Search for a target ionisation energy among films with (100) faces

This entry documents a search among 12 films with (100) faces for an ionisation energy of 5.8 eV (tolerance 0.1 eV), evaluating candidates individually with PBE+D4 in CP2K. The geometries used here were obtained from an earlier relaxation with PBEsol.

For reference, the band gaps of the candidates, taken from earlier calculations, are as follows.

| candidate | crystal structure | film | band gap (eV) |
|---|---|---|---|
| In3AsP2(100) | I-4m2 | 6.3 Å | 0.48 |
| In5Sb2As3(100) | I-4m2 | 4.4 Å | 0.96 |
| Al5As3P2(100) | Imm2 | 5.9 Å | 0.24 |
| CsAg3S2(100) | C2/m | 21.9 Å | 0.47 |
| AlGa4As5(100) | I-4 | 13.5 Å | 0.84 |
| Zn3SeS2(100) | Imm2 | 3.9 Å | 2.77 |
| Ga3In3SbAs5(100) | – | 12 Å, Sb at the surface | 0.96 |
| SiO2(100) | Pna2_1 | 5.1 Å | 6.76 |
| MgH2(100) | rutile | 20.1 Å | 3.25 |
| GaIn2As2N(100) | Imm2 | 7.7 Å | 0.82 |
| Ca4P2O(100) | I4/mmm | 4.5 Å | 1.22 |
| Sr4Sb2O(100) | I4/mmm | 9.9 Å | 0.43 |

Earlier results for films with (100) faces show that those with a larger band gap mostly have a higher ionisation energy. This guides the choice of the next candidate. Calculated first, SiO2(100) has an ionisation energy of 8.7 eV. The value is above the target. Next comes a crystal with a smaller band gap: Zn3SeS2(100), at 2.77 eV. Its result is 6.0 eV. To bring the result down, a crystal with a smaller band gap is chosen, namely Ca4P2O(100) at 1.22 eV, and it yields 3.0 eV. The search closes here without a result. According to the results collected and the rule used to guide the search, a crystal meeting the aim would have a band gap from 1.22 eV to 2.77 eV, and no untried candidate lies in this range. The closest approach, 6.0 eV, belongs to Zn3SeS2(100).